**Selecting from crystals of space group R3m that contain nitrogen by shear modulus**

Among 10 crystals of space group R3m that contain nitrogen, we looked for a shear modulus of 86.38 GPa, within 4.00 GPa. The shear modulus was computed with PET-MAD-S 1.6 in UPET for one candidate at a time.

We list below the volume per atom of each candidate. The values come from earlier calculations.

| candidate | volume per atom (Å³) |
|---|---|
| YSc2InN4 | 12.4 |
| CaScAgN2 | 14.9 |
| YSc2AlN4 | 11.3 |
| HgSnN2 | 16.3 |
| In4Sb2PN | 27.1 |
| ZrTi2Nb2N5 | 10.6 |
| Al2GaIn2N5 | 12.6 |
| ScAl2GaN4 | 9.3 |
| HfMoSiN | 13.7 |
| InBAsN | 14.8 |

Among crystals of space group R3m that contain nitrogen, a larger volume per atom mostly goes with a lower shear modulus, according to earlier results. This trend guided the search. The first calculation, for CaScAgN2, gives 36.01 GPa. The result falls short of the target. ZrTi2Nb2N5, with its smaller volume per atom of 10.6 Å³, gives 102.37 GPa. A straight line through the last two results points to a volume per atom near 11.6 Å³. The nearest candidate left is YSc2AlN4 (11.3 Å³), and it gives 134.79 GPa. YSc2AlN4 does not follow the rule of thumb, since its result lies further from the target. The volume per atom is not the only factor. To lower the result, we chose HfMoSiN, whose volume per atom is larger (13.7 Å³). This gives 76.02 GPa. The linear estimate for the volume per atom is 13.3 Å³. Among those left, Al2GaIn2N5 is closest, at 12.6 Å³. Its value is 83.68 GPa. This is the crystal that was sought.